**Step by step: reaching a chosen volume per atom in WSe2 (P6_3/mmc) by changing the biaxial strain in the (0001) plane**

At which biaxial strain in the (0001) plane does the volume per atom of WSe2 (P6_3/mmc) reach 20.860 Å³, within 0.050 Å³? We answer this with calculations using PBE+D3(BJ) in VASP. Runs are available at 0, +1, +2 and +3 % and at no other settings.

We start at 0 % and get 19.868 Å³. Our current value is too low. Because stretching a crystal usually gives it more volume, the next run uses +2 %, and the result is 20.517 Å³. A linear estimate from the last two runs points to about +3.1 %. The nearest setting available is +3 %, and there the result is 20.845 Å³. This result is close enough to the target, so the search stops after three runs.

The table below lists every run described above, in the order in which it was made.

| strain (%) | volume per atom (Å³) |
|---|---|
| 0 | 19.868 |
| 2 | 20.517 |
| 3 | 20.845 |